The target is a density of states near the Fermi level of 1.10 states/eV per atom, within 0.02 states/eV per atom. There are 11 crystals of two elements to choose from. Candidates are calculated one by one, using PBE in FLEUR. These calculations used fixed structures. They had been relaxed earlier with r2SCAN.

Each candidate comes with a known mean atomic mass. The values are listed here.

```
candidate,structure,mean atomic mass (u)
Mo3Sb2,R-3m,106.27
SiSn,CsCl type,73.40
NbW,P4/nmm,138.37
CdO,rock salt,64.20
SiSn,Amm2,73.40
Al3Ir,P6_3/mmc,68.29
MoAs2,C2/m,81.93
LiPt7,Fm-3m,171.56
GaMo3,Pm-3n,89.39
W6Mo,R-3,171.28
NbAu,P4/nmm,144.94
```

Among crystals of two elements, a higher mean atomic mass mostly goes with a higher density of states near the Fermi level. Earlier results show this. We use it to pick the next candidate.

The first calculation is for W6Mo. It gives a density of states near the Fermi level of 0.46 states/eV per atom. The value is too low. The next crystal, LiPt7, has a higher mean atomic mass: 171.56 u. It gives 1.10 states/eV per atom. That is close enough to 1.10 states/eV per atom. So this crystal is the answer. It took two runs.